## Searching over the pressure for a chosen density of HfTiVN3 (P3m1)

To find the pressure at which the density of HfTiVN3 (P3m1) comes to 9.53 g/cm³ (within 0.02 g/cm³), I ran PBEsol calculations in Quantum ESPRESSO 7.5. Runs were only possible at 0, 4, 8 and 16 GPa, so the answer is limited to those points.

A first run at 0 GPa yields 9.08 g/cm³. Given that pressure raises the density and that the result is too low, 8 GPa is next. That run returned 9.32 g/cm³. A straight line through the last two runs reaches the target at about 15.0 GPa. The nearest available setting is 16 GPa, which gives 9.53 g/cm³. Close enough: the result is within tolerance, and three runs were needed in total.